The aim is to find the pressure for which TaNbSiC (R3m) has a lattice parameter c of 19.42 Å, to within 0.01 Å. Calculations with r2SCAN, carried out in VASP, serve this purpose. Calculations can be performed only at the following settings: 0, 2.5, 5 and 10 GPa.

The starting point is 0 GPa, which gives 19.49 Å. The result so far is too high. The relation that pressure usually shortens the lattice parameters determines the side on which the search continues, and the calculation at 5 GPa yields 19.36 Å. A straight line through the last two runs reaches the target at about 2.7 GPa. The nearest available setting is 2.5 GPa, which gives 19.42 Å. With this result the target of 19.42 Å is met within the tolerance, and the search is complete.